## Adjusting the strain along [0001] under uniaxial stress to obtain a chosen uniaxial stress for SrCaO2 (R-3m)

This study searches for the strain along [0001] under uniaxial stress that brings the uniaxial stress of SrCaO2 (R-3m) to -1.10 GPa, to within 0.20 GPa, using rigid-ion Morse calculations in LAMMPS. Only the settings -2.4, -1.2, +1.2 and +2.4 % were available for the runs.

The search begins at +1.2 %, with a result of 1.20 GPa.

At this point the result is too high. It is known that more stretching needs more tensile stress. This points the search toward -1.2 %, where the value is -1.20 GPa. That value is close enough to the target of -1.10 GPa, and no further runs are needed.